Transverse speed of sound across crystals of space group P4/nmm: looking for a match

I am searching 10 crystals of space group P4/nmm for a transverse speed of sound of 1.4 km/s, within 0.1 km/s, calculating one candidate at a time with PBE in GPAW. The mean atomic mass is already known for every candidate and is listed below.

| candidate | mean atomic mass (u) |
|---|---|
| WSiAs | 96 |
| BaZnAsF | 74 |
| SrAgSeCl | 77 |
| ZrSiS | 50 |
| NaAgTe | 86 |
| WO3 | 58 |
| NaLiTe | 53 |
| LiScCoH5 | 14 |
| SrAgHSe | 69 |
| MoSiAs | 66 |

I go by a trend among crystals of space group P4/nmm: a higher mean atomic mass usually comes with a lower transverse speed of sound.

1. First run: WO3, with a transverse speed of sound of 3.6 km/s.
2. Too high. I moved to NaAgTe, whose mean atomic mass is higher (86 u), and got 1.4 km/s.

Good enough: this crystal meets the target, and it took two runs.